The task is to find, among 13 crystals of two elements, one whose minimum direct gap is 2.0 eV to within 0.1 eV. Each candidate is calculated in turn with PBE in VASP.

The table below lists the formation energy for each candidate, taken from earlier calculations.

| candidate | structure | formation energy (eV/atom) |
|---|---|---|
| Li2P3 | C2/m | −0.35 |
| TiO2 | P2_1/c | −3.01 |
| SnO2 | Pna2_1 | −1.31 |
| ZnS | R3m | −0.80 |
| Ta2O5 | C2/c | −2.85 |
| CdS | P3_121 | −0.52 |
| AlSb | zinc blende | −0.17 |
| LaAs | zinc blende | −1.09 |
| AlN | P6_3/mmc | −1.30 |
| Ta2O5 | Pbam | −2.80 |
| ZrO2 | I4_1/amd | −3.45 |
| SnO2 | C222_1 | −1.29 |
| AlF3 | ReO3 type | −3.54 |

Among crystals of two elements, a higher formation energy mostly goes with a smaller minimum direct gap, according to earlier results. This helps us choose the next candidate.

For the first candidate, ZrO2, we obtain a minimum direct gap of 4.1 eV.

Since the value is too high, we look for a higher formation energy. Ta2O5 (Pbam), at −2.80 eV/atom, gives 2.9 eV.

The result is above the target. The next candidate should have a higher formation energy, so we take SnO2 (Pna2_1) (−1.31 eV/atom) and obtain 2.2 eV.

A straight line through the last two results puts the target at a formation energy of about −0.88 eV/atom. Of the remaining crystals, ZnS comes nearest (−0.80 eV/atom), and it gives 2.0 eV.

This is the crystal we were looking for, so the search ends after four runs.